This section searches for the pressure that brings the volume per atom of Sr2ZrNbO6 (P4/mmm) to 12.839 Å³, to within 0.060 Å³, using PBE calculations in VASP. For this question the available settings are 0, 4, 8 and 16 GPa. No other values can be computed.

The first run, at 0 GPa, gives 13.980 Å³. Here the value is too high, and pressure lowers the volume per atom. This points to 8 GPa as the next setting, which yields 13.366 Å³.

Drawing a straight line through the two latest points puts the target at roughly 14.9 GPa. At 16 GPa, the nearest available setting, the result is 12.870 Å³. Since this falls within the tolerance, the search is complete after three runs.

Below, the same runs are summarized in a single table, ordered as they were carried out.

| pressure (GPa) | volume per atom (Å³) |
|---|---|
| 0 | 13.980 |
| 8 | 13.366 |
| 16 | 12.870 |